I looked for the share of Ti replaced by Sn that brings the mean nearest-neighbour distance of HfTi3O8 (P3m1) to 1.82 Å, within 0.01 Å, using PBE in ABINIT 10.8.3. Runs are limited to 0, 33.3, 66.7 and 100 %, and no other settings are available.

Starting at 66.7 %, the result is 1.88 Å. Too high. With only one point it isn't clear which way to move, so I tried 33.3 % next and got 1.84 Å. That was a step in the right direction but too small. At 0 %, further on, the result is 1.82 Å. That's within the tolerance, so the search is done.

Here are all the runs described above, in the order I ran them:

\begin{tabular}{lr}
\hline
share replaced (\%) & mean nearest-neighbour distance (Å) \\
\hline
66.7 & 1.88 \\
33.3 & 1.84 \\
0 & 1.82 \\
\hline
\end{tabular}